A sequence of runs with MACE-MPA-0 in MACE is carried out to identify the share of In replaced by Y at which the lattice parameter c of In2O3 (Pbcn) equals 5.70 Å within 0.01 Å. The settings considered here are restricted to 0, 25, 62.5, 75 and 100 %.

At 100 %, a value of 5.93 Å is obtained. Since the result at the outermost setting already exceeded the target, only settings on one side were left. The calculation was then repeated with 62.5 %, which gave 5.87 Å. The change was in the correct direction but insufficient. A run further on, at 25 %, yields 5.77 Å. The last step went in the right direction but not far enough, so 0 % is tried next. It gives 5.69 Å. The target is thus reached within the tolerance, and the search was completed after four runs.

The following table gathers every run reported here, in order of execution.

\begin{tabular}{lr}
\hline
share replaced (\%) & c (Å) \\
\hline
100 & 5.93 \\
62.5 & 5.87 \\
25 & 5.77 \\
0 & 5.69 \\
\hline
\end{tabular}